For Pd (fcc), we look for the share of Pd replaced by Re that gives a lattice parameter a of 3.9143 Å (within 0.0006 Å). Calculations with r2SCAN in VASP will tell us. Our choice is limited to 0, 3.7, 6.25 and 12.5 %. Any other setting is outside what we can compute.

Our starting point is 12.5 %. There the value is 3.9022 Å. We started at the extreme setting. The value was too low. So we can only move in one direction, and 6.25 % comes next. It gives 3.9028 Å. We are closer, yet not there. Going further, to 3.7 %, we get 3.9081 Å. From a straight line through the last two results, we expect the target near 0.7 %. The nearest setting on offer is 0 %. There we get 3.9139 Å. The result lies within the tolerance. The search is over after four runs.